The task is to find the biaxial strain in the (001) plane at which the in-plane stress of Co3Ni3Pt2 (P-4m2) reaches -3.7 GPa, within 0.3 GPa. We answer it with EAM calculations in LAMMPS. Calculations are available only at -2, -1, +1 and +2 %, so the answer has to be chosen from among these settings.

At -1 %, the first run gives a value of -1.7 GPa. We know that more stretching needs more tensile stress. With the value so far too high, this tells us to continue with -2 %, and that run yields -3.8 GPa.

With this result inside the tolerance, the search is finished. Interpolating between the runs, we estimate that a value of exactly -3.7 GPa would lie at about -1.95 %.